I search for the strain along [001] under uniaxial stress at which the uniaxial stress of V5SiB2 (I4/mcm) comes to 4.1 GPa, accepting a deviation of 0.8 GPa. Each run is an r2SCAN calculation in VASP. The settings available to me are -2, -1, +1 and +2 %, and nothing in between.

I start at +2 %, which gives 7.4 GPa.
So far the value is too high. From physics, more stretching needs more tensile stress. I therefore continue with +1 %, and the result is 3.8 GPa.
I am now within the tolerance of the target and stop after two runs.